**Tuning the minimum direct gap of WMoTe4 (single layer) by biaxial strain in its plane**

We search for the biaxial strain in its plane that brings the minimum direct gap of WMoTe4 (single layer) to 1.193 eV. The tolerance is 0.006 eV. All runs use PBEsol in VASP 6.6.1. Calculations can be done for -1.2, 0, +1.2 and +2.4 % and for no other setting.

First run: at +1.2 %, the value is 1.078 eV. This lies below the target. A second run at 0 % should show which way to go. It yields 1.176 eV.

The last step went the right way but not far enough. The next run goes further, to -1.2 %. It gives 1.208 eV. No setting meets the target. The results for the neighbours -1.2 % and 0 % bracket 1.193 eV, but both miss the tolerance. The nearest is -1.2 %, at 1.208 eV. Linear interpolation puts the target near -0.6 %.

The table gives each run in the sequence in which it was done.

```
strain (%)	minimum direct gap (eV)
1.2	1.078
0	1.176
-1.2	1.208
```